### Searching films that contain molybdenum for a given surface energy

Which of 11 films that contain molybdenum has a surface energy of 1.2 J/m², within 0.1 J/m²? I calculate the surface energy with PBEsol in Quantum ESPRESSO, one candidate at a time. I start from the mean nearest-neighbour distance of each candidate, known from earlier calculations:

```
candidate,crystal structure,film,mean nearest-neighbour distance (Å)
Nb2WMo2(110),C2/m,4.2 Å,2.4762
MoSi2(0001),P6_222,6.6 Å,2.5098
MoP(11-20),P6_3/mmc,8.0 Å,2.3714
IrMoO5(110),Amm2,6.8 Å,1.7928
TaWMo(010),Fmm2,6.8 Å,2.7085
TiMo3N2(010),Imm2,4.2 Å,2.0724
Co2MoB4(001),Immm,12.4 Å,1.9214
Hf2TiMoC4(010),C2/m,7.9 Å,2.0959
Mo2Si3Ge(010),Amm2,4.6 Å,2.5161
W2MoN3(11-20),P-6m2,5.7 Å,2.0778
NbW2Mo2(010),Fmm2,6.7 Å,2.6851
```

Earlier results for films that contain molybdenum show that those with a larger mean nearest-neighbour distance mostly have a higher surface energy. I use this to guide my choice. I start with MoSi2(0001), whose surface energy comes out as 2.3 J/m². To bring the value down, I go to a crystal with a smaller mean nearest-neighbour distance: Co2MoB4(001) (1.9214 Å). It gives 2.7 J/m². Contrary to the rule of thumb, Co2MoB4(001) takes the value further from the target. Evidently the mean nearest-neighbour distance does not decide everything, and I continue. To bring the value down, I go to a crystal with a smaller mean nearest-neighbour distance: IrMoO5(110) (1.7928 Å). It gives 1.2 J/m². That matches the target of 1.2 J/m², and I stop after three runs.